So, for Mo2P3F3 (Cmmm): which pressure brings its lattice parameter a to 8.4698 Å, to within 0.0070 Å? We'll work it out with PET-MAD-S 1.6, using UPET 0.3.1. The runs are limited to 0, 1.5, 3 and 6 GPa, with nothing in between.

First try: 0 GPa, which gives 8.6136 Å.

The value so far is too high, and we know that pressure usually shortens the lattice parameters. That points us to 3 GPa, which gives 8.5363 Å.

A straight line through the last two runs hits the target at about 5.6 GPa. The nearest setting we can use is 6 GPa, which gives 8.4675 Å.

We can stop here. At 6 GPa the value is 8.4675 Å, which meets the target of 8.4698 Å, after three runs.